A target Debye temperature among crystals that contain molybdenum

The aim is to find, among 11 crystals that contain molybdenum, one with a Debye temperature of 548.94 K, within a tolerance of 10.00 K. The calculations use MACE-MPA-0 in MACE 0.3.16 and are done one candidate at a time. Before the search, we already know the mean atomic mass of each candidate, as listed below.

```
candidate     structure  mean atomic mass (u)
MoSi2            I4/mmm                 50.71
Hf2VMoO8           Cmm2                 52.66
WMo5C6             Amm2                 61.30
NbMoN              P3m1                 67.62
TiMo2       cubic Laves                 79.92
TiMoCN             P4mm                 42.46
WMo4C5             Amm2                 62.77
NbMoC            P4/nmm                 66.96
MnMoN2            P-6m2                 44.73
Ni6WMo            P-6m2                 78.99
Pt3Ir5WMo7           Pm                150.11
```

In earlier results for crystals that contain molybdenum, the Debye temperature was mostly lower when the mean atomic mass was higher. The next candidate is chosen with this in mind.

1. First we calculate NbMoN, which gives 275.48 K.
2. Since the value falls short of the target, TiMoCN was taken next because of its lower mean atomic mass of 42.46 u. The result is 684.17 K.
3. Drawing a straight line through the last two results, we expect the target near a mean atomic mass of 50.79 u. MoSi2, with 50.71 u, is the nearest remaining candidate and gives 732.01 K.
4. MoSi2 moves the result away from the target, against what its mean atomic mass would suggest. The search continues with this in mind. Since the result exceeds the target, the next choice is NbMoC, whose mean atomic mass of 66.96 u is higher. It yields 553.09 K.

So this is the crystal that was looked for, and no further candidates need to be checked.